Tuning the lattice parameter a of BN (zinc blende) by pressure

The task is to find the pressure at which the lattice parameter a of BN (zinc blende) reaches 3.5865 Å, within 0.0020 Å. This is determined by calculations with r2SCAN+D3(BJ) in GPAW 26.7.0. Runs are limited to 0, 4, 8 and 16 GPa.

At 0 GPa, the calculated value is 3.5996 Å. Pressure usually shortens the lattice parameters, and the value so far is too high. The next run accordingly uses 8 GPa and yields 3.5763 Å. A straight line through the last two runs reaches the target at about 4.5 GPa. The nearest available setting is 4 GPa, which gives 3.5877 Å. The result is within the tolerance, so no further runs are needed. Total: three runs.